Search among crystals of three elements for a set volume per atom

Goal: among 13 crystals of three elements, find one with a volume per atom of 18.9 Å³ (tolerance 0.7 Å³). Each candidate is calculated separately in CP2K 2026.2 at the PBE level. Already available for all candidates is the mean atomic mass:

<table>
<tr><th>candidate</th><th>structure</th><th>mean atomic mass (u)</th></tr>
<tr><td>Ge4Sn3S7</td><td>C2/m</td><td>62.22</td></tr>
<tr><td>Lu2Pb2O7</td><td>C2/m</td><td>79.67</td></tr>
<tr><td>SrNi2Ge2</td><td>I4/mmm</td><td>70.05</td></tr>
<tr><td>LuNiBi</td><td>half-Heusler</td><td>147.55</td></tr>
<tr><td>Ca3ReH7</td><td>P6_3/mmc</td><td>28.50</td></tr>
<tr><td>TlAu3O2</td><td>P-3m1</td><td>137.88</td></tr>
<tr><td>Sr2PdO3</td><td>Immm</td><td>54.94</td></tr>
<tr><td>Ni2SiGe</td><td>Pmn2_1</td><td>54.53</td></tr>
<tr><td>MgGeAs2</td><td>I-42d</td><td>61.69</td></tr>
<tr><td>Nb3WO8</td><td>C2/m</td><td>49.21</td></tr>
<tr><td>Ba3SrPb4</td><td>Cm</td><td>166.05</td></tr>
<tr><td>Si2Bi2O</td><td>I4/mmm</td><td>98.03</td></tr>
<tr><td>LiAg2Sb</td><td>Heusler</td><td>86.11</td></tr>
</table>

Guide for the choice: in earlier results for crystals of three elements, mean atomic mass and volume per atom mostly rise together.

Starting with Ba3SrPb4, the volume per atom comes out at 41.9 Å³.

Since the value is too high, a crystal with a lower mean atomic mass is chosen next. This is Nb3WO8, with 49.21 u, and it gives 11.8 Å³.

Linear estimate: target at a mean atomic mass near 76.77 u. Of the remaining candidates, Lu2Pb2O7 at 79.67 u comes closest. Result: 17.1 Å³.

Drawing a straight line through the two latest points gives a mean atomic mass of roughly 90.01 u. LiAg2Sb, with 86.11 u, is nearest and yields 19.5 Å³.

That matches. Search done after four runs.